We want to find the share of Mg replaced by Li at which the mean nearest-neighbour distance of MgAg (CsCl type) reaches 2.89 Å, within 0.01 Å. To answer this, we run PBE calculations in VASP. Calculations can be run only at the settings 0, 25, 50, 75 and 100 %.

Our starting point is 75 %. There the result is 2.79 Å.

That lies below the target. To see which direction helps, we add a run at 100 %, and obtain 2.75 Å.

That step moved us away from the target. The next run is therefore at 50 %, on the other side, and gives 2.83 Å.

Since the last step went the right way without going far enough, we take 25 %, further along. It yields 2.86 Å.

That step helped, though not enough, so we continue to 0 %. The result there is 2.89 Å.

Since this falls within the tolerance, the search ends after five runs.